For Al4Co2WMo (Pmm2), the biaxial strain in the (001) plane is varied until the density equals 7.567 g/cm³ within 0.008 g/cm³. Each run uses PBE in VASP 6.6.1. Runs are possible only at the following settings: -1, -0.5, 0, +0.5 and +1 %.

A first calculation at 0 % gives 7.531 g/cm³.

So far the result is too low. It is known that stretching a crystal usually lowers its density. The next setting is therefore -1 %, and it yields 7.613 g/cm³.

Fitting a straight line to the last two results puts the target near -0.44 %. The run is made at -0.5 %, the nearest available setting, and gives 7.571 g/cm³.

That lies within the tolerance, so no further run is needed. Total: three runs.

The table below lists all runs described above in the order in which they were carried out.

```
strain (%)  density (g/cm³)
0                     7.531
-1                    7.613
-0.5                  7.571
```